The aim was to find the share of C replaced by Si at which the volume per atom of CN (Pnnm) reached 9.02 Å³, within 0.30 Å³. Calculations with PET-MAD-S 1.6 in UPET were used to answer this. The set of settings at which runs could be made was restricted to 0, 25, 50, 75 and 100 %.

The search began at 0 %, which gave 6.18 Å³. A value that was too low came from the first run, which had used the setting at the end of the range. The search therefore continued with 25 % on the only side left, and this run gave 7.42 Å³.

Following a straight line through the last two points, the target was expected at about 57 %. The next run, at 50 %, gave 8.91 Å³. This met the target: at 50 % the value was 8.91 Å³, after three runs in total.

All runs were recorded in the following table in the sequence in which they were made.

| share replaced (%) | volume per atom (Å³) |
|---|---|
| 0 | 6.18 |
| 25 | 7.42 |
| 50 | 8.91 |